# Finding the pressure at which MoB (I4_1/amd) reaches a target lattice parameter a

The task is to find the pressure at which MoB (I4_1/amd) has a lattice parameter a of 3.0998 Å, to within 0.0009 Å. Each run uses r2SCAN in VASP 6.6.1. Runs can only be done at 0, 2, 4 and 6 GPa. Nothing in between is available.

We start at 0 GPa and obtain 3.1182 Å. So far the result is too high. It is known that pressure usually shortens the lattice parameters. This points to 4 GPa as the next setting, and it gives 3.1058 Å. Joining the last two results by a straight line gives about 5.9 GPa for the target. At 6 GPa, the nearest setting, the result is 3.0998 Å. This lies within the tolerance, and the search ends.